We vary the biaxial strain in the (010) plane for Sc2PBr2Cl (Pmmm). The goal is a density of 3.60 g/cm³, within 0.01 g/cm³. The calculations use PBE in CP2K 2026.2. The calculations can be done only at -2, -1, 0, +1 and +2 %.

We start at -2 %. The result is 3.66 g/cm³.

So far the result is too high. Since stretching a crystal usually lowers its density, we move to -1 %. The result is 3.60 g/cm³. This result matches 3.60 g/cm³ within the tolerance. So the search is complete.